Finding the biaxial strain in its plane that gives ZrHfSe2S2 (single layer) a target minimum direct gap

Which biaxial strain in its plane gives ZrHfSe2S2 (single layer) a minimum direct gap of 0.98 eV, to within 0.02 eV? Runs with PBE in VASP 6.6.1 settle the question. For this task, you pick your runs from 0, +1, +2 and +3 % and from nothing else.

The first run, at 0 %, gives 0.75 eV. The first value is too low, and the setting behind it already lies at the edge of the range. The remaining candidates all lie on one side, and +1 % comes next. It yields 0.86 eV.

The last two runs, joined by a straight line, suggest about +2.1 %. The closest available choice is +2 %, and it yields 0.97 eV. With this result the search is complete.